The target is a mean nearest-neighbour distance of 2.431 Å for AlGa2In2P5 (Cm), within 0.005 Å. The setting to vary is share of P replaced by As. Each run uses PBEsol in VASP 6.6.1. The settings at which a calculation may be performed are restricted to 0, 40, 60, 80 and 100 %.

A first calculation at 80 % gives 2.457 Å. This is too high. One run does not show which way to go. So the second run is at 100 %. It gives 2.486 Å. Draw a straight line through the last two results. It meets the target near 62 %. The closest setting is 60 %, which gives 2.434 Å. The value is close enough to the target. No further runs are needed.